# Setting the Fermi velocity of Co2PtIr (I-4m2) by adjustment of biaxial strain in the (100) plane

The objective is a Fermi velocity of 2.768 ×10⁵ m/s for Co2PtIr (I-4m2), to within 0.004 ×10⁵ m/s, by adjusting the biaxial strain in the (100) plane. Each run is a PBEsol calculation in VASP 6.6.1. Only the following settings can be evaluated: -1, -0.5, 0, +0.5 and +1 %.

The first run, at 0 %, gives 2.752 ×10⁵ m/s. This is below the target. As a single run does not show in which direction to move, a second run is made at +1 %. It gives 2.699 ×10⁵ m/s. Drawing a straight line through the two most recent results gives an estimate of about −0.30 %. At −0.5 %, the nearest setting available, the value is 2.768 ×10⁵ m/s. This is within the tolerance of the target, and the search ends.